The strain along [001] under uniaxial stress is sought at which the band gap of Zn5TeSe2S2 (I-4m2) comes to 1.002 eV (tolerance 0.009 eV). Method: PBEsol in VASP. Runs can be made at 0, +1, +2 and +3 % only.

The first run, at +3 %, gives 0.918 eV.

With the extreme setting the value is too low, which leaves settings on one side only. +2 % comes next and gives 0.997 eV.

This is within the tolerance of the target, so the search ends.